**A screen of crystals of space group P-3m1 by shear modulus**

The question here is which of 11 crystals of space group P-3m1 reaches a shear modulus of 76.77 GPa, give or take 6.00 GPa. We calculated the shear modulus one candidate at a time, using PET-OMAD-S in UPET. From earlier calculations we already know the mean nearest-neighbour distance for every candidate. These values are shown here:

| candidate | mean nearest-neighbour distance (Å) |
|---|---|
| Ti3CN2 | 2.1031 |
| Sn6SeS5 | 2.8796 |
| BaMg2Sb2 | 3.0043 |
| Ca3CdHg2 | 3.1997 |
| Sn3Te2S | 3.0145 |
| InAu2Sn | 2.7979 |
| RhRu | 2.6167 |
| Ge2Pb | 2.5386 |
| Be2AlRh3 | 2.4189 |
| Si3Ge | 2.3659 |
| PdPtTe2 | 2.7885 |

Among crystals of space group P-3m1, earlier results show that a lower shear modulus is mostly found where the mean nearest-neighbour distance is larger. This guided our choice. For Ge2Pb, our first candidate, we get a shear modulus of 20.16 GPa. The result is too low. Ti3CN2, with a mean nearest-neighbour distance of 2.1031 Å, is a candidate with a smaller mean nearest-neighbour distance, and it gives 175.56 GPa. A straight line through the last two results puts the target at a mean nearest-neighbour distance of about 2.3800 Å. Of the candidates left, Si3Ge comes nearest (2.3659 Å), and it gives 47.97 GPa. In the end the search came up empty. To hit 76.77 GPa, we would need a crystal whose mean nearest-neighbour distance is between 2.1031 Å and 2.3659 Å, going by the trend in our results and the rule we followed. There is no untried candidate in that range, so we stopped after three runs. The closest value we saw was 47.97 GPa, for Si3Ge.